Out of 8 crystals with the rock-salt structure, we look for one with a band gap of 2.5 eV, within 0.2 eV, and compute the band gap one candidate at a time with BLYP in VASP. We already know the mean atomic mass of every candidate, so we list it here:

```
candidate  mean atomic mass (u)
KI                           83
CaS                          36
HfC                          95
MgO                          20
KF                           29
NaCl                         29
SrTe                        108
CdO                          64
```

If we look at earlier results for crystals with the rock-salt structure, a higher mean atomic mass mostly comes with a smaller band gap. We choose the next candidate with that in mind.

Our first calculation, for MgO, gives a band gap of 4.6 eV.

Too high. We move to a higher mean atomic mass and take CdO, whose mean atomic mass is 64 u. It gives 0.0 eV.

The linear estimate from our last two results points to a mean atomic mass of about 40 u. We take CaS, nearest at 36 u, and get 2.5 eV.

This crystal meets 2.5 eV, and we need to look no further.